Which of the crystals of three elements has the formation energy I want?

The aim is a crystal with a formation energy of -3.3850 eV/atom, within 0.0600 eV/atom, chosen from 10 crystals of three elements. Candidates are calculated one by one with PBEsol in GPAW. What I have to start with is the mean atomic mass of each candidate, listed below.

| candidate | mean atomic mass (u) |
|---|---|
| Au4BrCl3 (P4/mmm) | 121.77 |
| Sc2InCo (P4/mmm) | 65.92 |
| InAgS2 (Ama2) | 71.70 |
| HgZnTe2 (P3m1) | 130.29 |
| BeSiN2 (Pna2_1) | 16.28 |
| Co5Ni2Pt3 (P3m1) | 99.73 |
| Ti2Ga6C (Fm-3m) | 58.45 |
| ZrSnTe4 (I-4) | 120.06 |
| La2Ti2O7 (Cmc2_1) | 44.14 |
| Ta3WMo3 (R3m) | 144.93 |

Among crystals of three elements, a higher mean atomic mass has mostly gone with a higher formation energy in earlier results, so I let that steer the search.

For Ta3WMo3, the first candidate, I find -0.1429 eV/atom.

Too high, then. I move to La2Ti2O7, whose mean atomic mass is lower at 44.14 u, and get -3.4005 eV/atom.

The result lies within the tolerance of the target, which makes this the crystal I wanted.